**Selecting from crystals of space group P-6m2 that contain phosphorus by shear modulus**

Using MACE with MACE-MPA-0, we screen 13 crystals of space group P-6m2 that contain phosphorus one by one for a shear modulus of 109.51 GPa within 5.00 GPa.

Each candidate's mean nearest-neighbour distance, taken from earlier calculations, is listed in the table.

```json
[
  {"candidate": "Y4P2O3", "mean nearest-neighbour distance (Å)": 2.4405},
  {"candidate": "TaV2MoP4", "mean nearest-neighbour distance (Å)": 2.4120},
  {"candidate": "Ta2P3", "mean nearest-neighbour distance (Å)": 2.3498},
  {"candidate": "TaNb2MoP4", "mean nearest-neighbour distance (Å)": 2.4877},
  {"candidate": "MgAg6P4", "mean nearest-neighbour distance (Å)": 2.6778},
  {"candidate": "La4P2S3", "mean nearest-neighbour distance (Å)": 2.8677},
  {"candidate": "CrMoP2", "mean nearest-neighbour distance (Å)": 2.3782},
  {"candidate": "VMoP2", "mean nearest-neighbour distance (Å)": 2.3949},
  {"candidate": "Ta2AsP", "mean nearest-neighbour distance (Å)": 2.5511},
  {"candidate": "TaNbP2", "mean nearest-neighbour distance (Å)": 2.5155},
  {"candidate": "Sr2Au2AsP", "mean nearest-neighbour distance (Å)": 2.8084},
  {"candidate": "ScCo6AsP3", "mean nearest-neighbour distance (Å)": 2.2839},
  {"candidate": "Ca3BiAs2P", "mean nearest-neighbour distance (Å)": 2.7984}
]
```

Earlier results show that crystals of space group P-6m2 that contain phosphorus with a larger mean nearest-neighbour distance mostly have a lower shear modulus. The selection follows this trend.

1. First, La4P2S3 is calculated: 19.47 GPa.
2. Too low. A smaller mean nearest-neighbour distance is needed, so TaNbP2 (mean nearest-neighbour distance 2.5155 Å) is calculated, giving 109.71 GPa.

This crystal is the one sought, and the search ends.